We want to find the biaxial strain in the (001) plane at which Zn2SeS (P-4m2) has a minimum direct gap of 1.23 eV, within 0.01 eV. The runs are done with LDA in CP2K. Keep in mind that calculations are available only at 0, +1.5, +3 and +4.5 %, so the answer has to be one of these settings.

The calculation at 0 % comes out at 1.52 eV. Result of the first run, at an extreme setting: too high. Settings on one side are therefore excluded, and +1.5 % is run next. It gives 1.46 eV. Continuing in the same direction to +3 %, we find 1.34 eV. From the last two runs, a linear estimate gives roughly +4.4 %. The closest available choice is +4.5 %, where we find 1.23 eV. The target is met within the tolerance, and the search is complete.